This search looks for the biaxial strain in the (110) plane at which FeNi (P4/mmm) reaches a density of 8.35 g/cm³, within 0.01 g/cm³. I ran the calculations with PET-OMat-S in UPET. In this setup, runs are possible only at 0, +1, +2 and +3 %.

I started at +2 % and obtained 8.39 g/cm³. The value so far is too high. Since stretching a crystal usually lowers its density, I moved to +3 %, which gave 8.35 g/cm³. The result lies within the tolerance of the target, so no further runs are needed.